**Search over pressure for a target lattice parameter c in H5C9SClO (P-1)**

Which pressure gives H5C9SClO (P-1) a lattice parameter c of 10.80 Å, within 0.02 Å? Runs with r2SCAN+D3(BJ) in the unnamed plane-wave code are used to find it. Runs are available only at 0, 1.5, 3 and 4.5 GPa.

The search starts at 0 GPa. The result is 11.20 Å.

So far the result is too high. Because pressure usually shortens the lattice parameters, the search moved to 1.5 GPa. That run gave 11.02 Å.

A straight line through the last two results meets the target near 3.3 GPa. The run at 3 GPa gives 10.92 Å.

From a straight line through the last two runs, the target lies at about 4.8 GPa. At 4.5 GPa, the nearest setting, the result is 10.81 Å.

The search finished after four runs. The last result is within the tolerance.